### The density of CrMoCN (P3m1) as a function of biaxial strain in the (0001) plane: search for the target value

At which biaxial strain in the (0001) plane does the density of CrMoCN (P3m1) come to 8.091 g/cm³, within 0.020 g/cm³? This is answered by PBEsol calculations carried out in CP2K. Calculations can be carried out only at -2, -1, 0, +1 and +2 %.

A first run is made at +1 %, giving 7.844 g/cm³. It is known that stretching a crystal usually lowers its density. With the current value too low, 0 % was therefore chosen next, and 7.965 g/cm³ was obtained. From a straight line through the last two results, the target is expected at about -1.0 %. The run at -1 %, the nearest possible, gives 8.087 g/cm³. With this, 8.091 g/cm³ is matched within the tolerance after three runs, and the search is closed.